At which biaxial strain in the (001) plane does the basal-plane product of resistivity and mean free path of Ti2N (rutile) come to 19.1 ×10⁻¹⁶ Ω m², within 0.1 ×10⁻¹⁶ Ω m²? This was determined from PBEsol calculations in VASP. Calculations can be carried out at 0, +1.2, +2.4 and +3.6 % only.

At +3.6 %, a value of 20.9 ×10⁻¹⁶ Ω m² is obtained. The first run was made at an extreme of the available settings, and its result was too high. Only settings on one side therefore remain, so +2.4 % was tried next. This gave 19.9 ×10⁻¹⁶ Ω m². From a straight line through the two most recent results, the target should be met near +1.4 %. The run was made at +1.2 %, the nearest possible setting, giving 19.5 ×10⁻¹⁶ Ω m². A linear estimate from the last two runs puts the target at about 0.0 %. The closest setting available, 0 %, was used and gives 19.1 ×10⁻¹⁶ Ω m². With this, the tolerance is satisfied and the search was stopped.